Problem: at which thickness of a film with (001) faces does the mean nearest-neighbour distance of Pd2SiGe (P2_1) reach 2.4679 Å, to within 0.0030 Å? This is answered by calculations with PBE in the unnamed code. We may carry out runs at 5.4, 10.7, 16.1 and 21.4 Å and at no intermediate or additional settings.

Run 1 at 5.4 Å: 2.4157 Å. Since the first run was already at an end of the range and came out too low, all remaining settings lie on one side. 10.7 Å is next and gives 2.4527 Å. The last step went the right way but not far enough, so we go on to 16.1 Å. It gives 2.4544 Å. The step was in the correct direction yet fell short, so we move further, to 21.4 Å, and obtain 2.4674 Å. This is within the tolerance of the target, so the search ends here.